A target band gap among crystals that contain calcium

Among 12 crystals that contain calcium, the aim is to find one with a band gap of 0.4 eV, within 0.1 eV. The band gap is calculated with PBEsol in VASP, one candidate at a time. Previous calculations have determined the mean nearest-neighbour distance of all candidates. The table gives these results.

```json
[
  {"candidate": "BaCaCu4O4", "structure": "I-4m2", "mean nearest-neighbour distance (Å)": 1.950},
  {"candidate": "Ca2HfO4", "structure": "I4/mmm", "mean nearest-neighbour distance (Å)": 2.072},
  {"candidate": "Ca2MnNiO6", "structure": "P4/mmm", "mean nearest-neighbour distance (Å)": 1.984},
  {"candidate": "Ba2CaTi4PbO12", "structure": "I4mm", "mean nearest-neighbour distance (Å)": 2.063},
  {"candidate": "CaNi5", "structure": "P6/mmm", "mean nearest-neighbour distance (Å)": 2.459},
  {"candidate": "Ca2RuH6", "structure": "Fm-3m", "mean nearest-neighbour distance (Å)": 1.886},
  {"candidate": "CaCd2", "structure": "I4/mmm", "mean nearest-neighbour distance (Å)": 3.083},
  {"candidate": "Ca2LaRuO6", "structure": "R-3", "mean nearest-neighbour distance (Å)": 2.074},
  {"candidate": "CaCoNiGe2", "structure": "I-4m2", "mean nearest-neighbour distance (Å)": 2.479},
  {"candidate": "CaLaScO4", "structure": "I4mm", "mean nearest-neighbour distance (Å)": 2.022},
  {"candidate": "CaCuPt4", "structure": "Cmmm", "mean nearest-neighbour distance (Å)": 2.658},
  {"candidate": "CaTa4Sn3O14", "structure": "R-3m", "mean nearest-neighbour distance (Å)": 2.064}
]
```

In crystals that contain calcium, the band gap and the mean nearest-neighbour distance have mostly varied in opposite directions in earlier results. The search relies on this tendency when choosing candidates.

Ba2CaTi4PbO12 is calculated first. The result is 1.8 eV. Since the result is too high, a candidate with a larger mean nearest-neighbour distance is chosen. CaCoNiGe2 has a mean nearest-neighbour distance of 2.479 Å and gives 0.0 eV. Fitting a straight line through the last two results points to a mean nearest-neighbour distance of about 2.387 Å. CaNi5 is the closest candidate left, at 2.459 Å, and gives 0.0 eV. The value falls short of the target, so the search moves to a smaller mean nearest-neighbour distance. The next candidate, Ca2LaRuO6, has 2.074 Å. It yields 0.3 eV. It meets the target of 0.4 eV within the tolerance. The search ends after four runs.